Search over shear strain between [100] and [001] for the wanted minimum direct gap of Al2AsP (P-4m2)

This part of the work searches over shear strain between [100] and [001] for Al2AsP (P-4m2) until its minimum direct gap matches 1.291 eV to within 0.010 eV, using PBE calculations in FLEUR. Runs are only possible at 0, +1.8, +3.6 and +5.4 %.

First up is the run at 0 %, which gives 1.495 eV. A value that is too high from the very end of the range narrows things down to one side. Our next run therefore used +1.8 %, and it returned 1.444 eV. The value moved toward the target but fell short, so the next run is further along, at +5.4 %, giving 1.298 eV. We are now within the tolerance of the target, so no further runs are needed. In total the search took three runs.